The aim was to find the biaxial strain in the (100) plane for which the strain normal to the plane of HfTi5N6 (C2/m) equals 1.423 % to within 0.100 %. To this end, MACE-MPA-0 calculations were run with MACE 0.3.16. No runs can be carried out except at -2.4, -1.2, +1.2 and +2.4 %.

Initially, +1.2 % was used, and −0.608 % was obtained. So far the result is too low. It is known that a crystal that is stretched in a plane usually gets thinner across it. Accordingly, −1.2 % is chosen as the next setting, and 0.666 % is obtained.

According to a straight line through the last two runs, the target lies at about −2.6 %. The closest setting available, −2.4 %, gave 1.371 %. The tolerance is met, and the search is concluded with three runs in total.